We have 11 sheets that contain indium and want the one with an ionisation energy of 6.053 eV, allowing 0.050 eV. The ionisation energy is calculated with LDA in CP2K for one candidate at a time. The table below lists the band gap for each candidate, taken from earlier calculations.

```
candidate                           form  band gap (eV)
InSe          parallel, Se over a hollow           1.00
InTe             turned 180°, Te over Te           1.23
In12TeSe10S                 single layer           1.65
Ga5InTe6                    single layer           1.50
In2Sb2Te3Se3                single layer           0.23
In2Se3                      single layer           0.32
InS                         single layer           1.90
InBiSe3                     single layer           0.44
InSbTe2Se                   single layer           0.48
GaIn2S3                     single layer           2.10
InI3                        single layer           1.67
```

Earlier results for sheets that contain indium show that those with a larger band gap mostly have a higher ionisation energy. We use this to guide the choice.

The first candidate is Ga5InTe6, and its ionisation energy comes out as 5.471 eV.

We need a higher result, which points to a larger band gap. GaIn2S3, with 2.10 eV, gives 6.478 eV.

A linear estimate gives a band gap of about 1.85 eV for the target. The nearest remaining candidate is InS (1.90 eV), which gives 6.566 eV.

The result for InS is further off, although the rule of thumb said otherwise. This shows that the band gap does not tell the whole story. We go on. We need a lower result, which points to a smaller band gap. In12TeSe10S, with 1.65 eV, gives 6.056 eV.

The result is within the tolerance, and this crystal is the one the search was after.